### A set effective electron mass sought among crystals that contain zinc

Of 8 crystals that contain zinc, one was sought with an effective electron mass of 0.22 mₑ, within 0.01 mₑ. The effective electron mass was calculated candidate by candidate, using MGGAC in VASP 6.6.1. The calculations started from structures already relaxed with r2SCAN.

Earlier calculations had given the minimum direct gap for every candidate. These values are listed below.

| candidate | structure | minimum direct gap (eV) |
|---|---|---|
| Zn3Te2S | P3m1 | 1.432 |
| Zn2SiSnO6 | R3 | 3.231 |
| HfZn2SiO6 | R3 | 4.428 |
| ZnAlAsS | R3m | 2.493 |
| ZnAg2SiS4 | Pmn2_1 | 2.342 |
| Zn4BeSe5 | I-4 | 3.206 |
| ZnGeN2 | R-3m | 2.006 |
| ZnSiN2 | R-3m | 3.890 |

Earlier results for crystals that contain zinc showed that those with a larger minimum direct gap mostly had a larger effective electron mass. This guided the choice of candidates. The search began with ZnAg2SiS4. Result: 0.26 mₑ. The last result was above the target. Next was ZnGeN2, chosen for its smaller minimum direct gap of 2.006 eV, and it gave 0.35 mₑ. ZnGeN2 went the wrong way, against the rule of thumb. The minimum direct gap evidently did not decide the result alone. Continued. Since the value was too high, the next candidate needed a smaller minimum direct gap. Zn3Te2S, at 1.432 eV, was run and gave 0.22 mₑ. That matched the target of 0.22 mₑ within the tolerance, and the search among crystals stopped here.